I want to find which of 9 films that contain nitrogen has an ionisation energy of 5.159 eV, within 0.070 eV. I calculate the ionisation energy one candidate at a time with r2SCAN in the unnamed plane-wave code. From earlier calculations I already have the mean nearest-neighbour distance for every candidate, listed below.

| candidate | crystal structure | film | mean nearest-neighbour distance (Å) |
|---|---|---|---|
| Li5NCl2(11-20) | R-3m | 9.0 Å | 2.12 |
| Y2ScGaN4(11-20) | R3m | 8.2 Å | 2.14 |
| Al5GaN6(10-10) | – | 9 Å, Al at the surface | 1.84 |
| GeN2(001) | Pa-3 | 9.4 Å | 1.62 |
| CdCN2(10-10) | R-3m | 6.1 Å | 1.45 |
| WMoN2(11-20) | P3m1 | 5.9 Å | 1.96 |
| GaInAsN(11-20) | – | 7 Å, As at the surface | 2.16 |
| YScInN3(110) | I4mm | 4.7 Å | 2.22 |
| Sc2AlInN4(11-20) | R-3m | 7.9 Å | 2.08 |

Earlier results for films that contain nitrogen show that those with a larger mean nearest-neighbour distance mostly have a lower ionisation energy. I use this to guide the choice.

I start with WMoN2(11-20), which gives 4.098 eV. Too low, so I move to a smaller mean nearest-neighbour distance and pick GeN2(001) (1.62 Å). The result is 5.176 eV. So this is the one, found after two runs.